The aim is to find the share of F replaced by H at which MgF2 (rutile) has a heat capacity at 300 K of 15.0 J/(K·mol of atoms), within 0.4 J/(K·mol of atoms). The heat capacity at 300 K is calculated with PBEsol in VASP 6.6.1. Runs are possible only at the following settings: 0, 37.5, 62.5, 75 and 100 %.

A first calculation at 100 % gives 12.1 J/(K·mol of atoms). The first run used the outermost setting and gave a value that is too low. Only settings on one side remain, so the next run uses 75 %. It gives 14.0 J/(K·mol of atoms). A straight line through the last two runs reaches the target at about 62 %. The nearest available setting is 62.5 %, which gives 15.0 J/(K·mol of atoms). That lies within the tolerance, so no further run is needed. Total: three runs.